### Value of pressure giving a required melting point for RuGe (P2_13)

The melting point of RuGe (P2_13) is to reach 1890.45 K, within 20.00 K, by choice of the pressure. Runs use r2SCAN in VASP. A machine-learned potential gave a first melting point, which was then corrected to r2SCAN. Runs are possible only at the following settings: 0, 2, 4 and 8 GPa.

The first run, at 0 GPa, gives 1580.03 K. Because the first run, at the end of the range, already came out too low, the search moves to the remaining side and continues with 4 GPa: 1748.96 K. Taking the last two runs as a straight line, the target falls at about 7.4 GPa. The closest setting available, 8 GPa, yields 1883.00 K. This is within the tolerance. The search is complete after three runs.